# Matching a target refractive index at 589 nm with excitons within a set of crystals that contain nitrogen

The task is to find, among 8 crystals that contain nitrogen, a crystal with a refractive index at 589 nm with excitons of 1.826 within 0.020. We calculate one candidate after another with G0W0+BSE, using VASP. For the geometry, we rely on a prior relaxation with HSE06+D3.

We already know the mean atomic mass of all candidates, as the following table shows.

```
candidate         mean atomic mass (u)
H4SeCN2 (Pmc2_1)                  15.4
TeH4CN2 (Pnma)                    21.5
H4CN2O (Pnma)                      7.5
AgCN (R3m)                        44.6
H4CN2O (P-42_1m)                   7.5
AuCN (R3m)                        74.3
CuCN (R3m)                        29.9
H4CSN2 (Pmc2_1)                    9.5
```

Among crystals that contain nitrogen, a higher mean atomic mass mostly goes with a higher refractive index at 589 nm with excitons, according to earlier results. This guides which candidate I pick next.

We start with H4CN2O (Pnma), whose refractive index at 589 nm with excitons comes out at 1.605.

The value falls short of the target. We therefore try AgCN, which has a higher mean atomic mass of 44.6 u, and obtain 1.814.

This matches 1.826 within the tolerance, so the search ends here after two runs.